Among 8 crystals that contain mercury, one with an effective electron mass of 0.649 mₑ is sought, within 0.010 mₑ. The candidates are calculated one by one with PBEsol in Quantum ESPRESSO 7.5.

The following values of the band gap were calculated earlier. There is one per candidate.

```
candidate          band gap (eV)
Hg2IBr (I4mm)                1.4
HgPb3Te4 (R3m)               0.4
Zn5HgS6 (P3m1)               0.9
K2Hg3Ge2S8 (C2)              1.4
Zn2HgSeS2 (Imm2)             0.5
Mg2HgTe3 (P3m1)              0.5
Na2HgO2 (I4/mmm)             1.8
Cu2HgSiS4 (I-42m)            0.5
```

Candidates are chosen with one trend in mind. In earlier results for crystals that contain mercury, those with a larger band gap mostly show a larger effective electron mass. The first crystal tried is Hg2IBr, with an effective electron mass of 0.230 mₑ. The value falls short of the target. The search moves to a larger band gap. Na2HgO2 has 1.8 eV and gives 0.652 mₑ. The search is complete after two runs. This crystal meets the target.